Among 12 crystals that contain yttrium, we searched for one with a band gap of 1.36 eV, within 0.05 eV, calculating the band gap with PBEsol in VASP 6.6.1 for one candidate at a time.

Prior calculations supplied the mean nearest-neighbour distance for the candidates, which is tabulated as follows.

```
candidate,structure,mean nearest-neighbour distance (Å)
Y2GaInS6,P-6m2,2.510
YAl2InN4,P2/m,2.137
YSc2GaN4,Cmmm,2.216
YGaN2,Cm,2.034
LaYCuS4,I4mm,2.483
LaYRu6Si4,P6/mmm,2.538
Y6ScGaN8,C2/m,2.336
Y2Sc2Ga3N7,Imm2,2.167
Y2Re4Si2BC,C2/m,2.220
YInPd2,Heusler,2.898
YAl2InN4,Pmm2,2.106
Y4InCu3,Im-3m,3.049
```

Earlier results for crystals that contain yttrium showed that those with a larger mean nearest-neighbour distance mostly had a smaller band gap. This trend guided the choice of candidates.

The first candidate was LaYCuS4, with a calculated band gap of 0.00 eV. As the result was too low, YGaN2 followed, with a smaller mean nearest-neighbour distance of 2.034 Å. It gave 1.37 eV. This crystal was therefore identified as the one sought, and the search ended after two runs.